CsPbF3 (cubic perovskite): adjusting biaxial strain in the (001) plane to reach a given band gap

At what biaxial strain in the (001) plane does the band gap of CsPbF3 (cubic perovskite) reach 3.81 eV, within 0.02 eV? We answer this with HSE06@PBE calculations in GPAW. All structures were relaxed with PBE before these calculations. Only -1.5, -0.75, 0, +0.75 and +1.5 % can be used as settings for the runs.

Starting at 0 %, we obtain 3.97 eV. The value is above the target. With only one point the direction is unclear, so a second run at −1.5 % was made, giving 3.77 eV.

Between −1.5 % and 0 % the target must be crossed, so −0.75 % comes next. It gives 3.88 eV. The search ends without a match. The results for −1.5 % and −0.75 %, which are neighbours, bracket 3.81 eV, yet both fall outside the tolerance. −1.5 % comes closest with 3.77 eV. Linear interpolation puts the target at about −1.23 %.